Calculations with PBE+D3(BJ) in the unnamed code are used to search 9 crystals that contain tin. The target is a static permittivity of 15.0, with a tolerance of 0.7. One candidate is calculated at a time.

Each candidate's minimum direct gap is available from earlier calculations. These values appear in the table that follows.

```
candidate     structure  minimum direct gap (eV)
Zr2TiSnN4Cl4       Fmm2                    1.343
SiSnS4            P-4m2                    1.462
SnF4             I4/mmm                    3.441
SnCl4              C2/c                    2.200
SnS2             P6_3mc                    1.433
SnS2          CdI2 type                    1.700
ZrSnS4            P-3m1                    1.529
HfSnS4            P-3m1                    1.618
Sn2SeS3           P-3m1                    1.233
```

Among crystals that contain tin, a larger minimum direct gap mostly goes with a lower static permittivity. We use this to guide the search. The first candidate is SiSnS4. Its static permittivity comes out as 10.3. The result lies below the target. We therefore turn to a crystal with a smaller minimum direct gap: Sn2SeS3, at 1.233 eV. Its value is 16.7. A linear estimate from the last two results points to a minimum direct gap near 1.294 eV. The closest candidate left is Zr2TiSnN4Cl4, with 1.343 eV. Its value is 28.7. The result for Zr2TiSnN4Cl4 moved away from the target, against the rule of thumb. The minimum direct gap is not all that counts. The search continues. As the result exceeds the target, the search turns to a crystal with a larger minimum direct gap, namely SnS2 (P6_3mc) (1.433 eV), and obtains 15.0. The result matches the target of 15.0. This crystal is the one sought.